The question: which of 10 crystals of space group P4_2/nmc has a minimum direct gap of 2.45 eV, within 0.10 eV? The minimum direct gap is calculated with PBEsol in VASP, for one candidate at a time.

The table shows the mean nearest-neighbour distance for every candidate, taken from earlier calculations.

```
candidate  mean nearest-neighbour distance (Å)
CsLuCl4                                 2.6104
LiClO4                                  1.5594
Sn2OF2                                  2.2533
CsClO4                                  1.7567
RbClO4                                  1.7260
TiO2                                    1.8907
NaClO4                                  1.6355
Pb2OF2                                  2.3521
ZrSe2                                   2.6750
KClO4                                   1.7008
```

We use a rule from earlier results for crystals of space group P4_2/nmc. A larger mean nearest-neighbour distance usually comes with a smaller minimum direct gap. This guides the choice.

1. LiClO4 comes first. Its minimum direct gap is 5.51 eV.
2. A larger mean nearest-neighbour distance should bring the value down. So we try Sn2OF2, at 2.2533 Å. The result is 2.18 eV.
3. The result is below the target. We move to TiO2, with a smaller mean nearest-neighbour distance of 1.8907 Å. Its result is 2.44 eV.

That is the crystal we wanted. It took three runs.